Our question concerns BaSr3HF7 (Amm2): which share of Sr replaced by Pb yields a lattice parameter c of 12.126 Å within 0.008 Å? We proceed by running SevenNet-0 calculations in SevenNet. Since calculations could be done at 0, 33.3, 66.7 and 100 % only, the question must be answered among these values.

Starting at 33.3 %, we find 11.957 Å. We are below the target, but one result is not enough to fix the direction. A run at 100 % gives 12.124 Å. That is close enough to 12.126 Å, and the search stops after two runs.